The task: find the thickness of a hydrogen-capped film with (11-20) faces at which Si (P6_3/mmc) has an electron affinity of 3.470 eV, to within 0.020 eV. We compute with PW91 in SIESTA 5.4.2. Only 5.7, 7.6, 9.5 and 11.4 Å are available as settings for the runs.

We begin with 5.7 Å. The result is 3.073 eV. The first run uses the extreme setting and gives a value that is too low. Only settings on one side remain, so the search moves to 7.6 Å, which gives 3.278 eV. Still short of the target, we step further to 9.5 Å, which returns 3.474 eV. That is close enough to the target 3.470 eV, and the search ends. It takes three runs in total.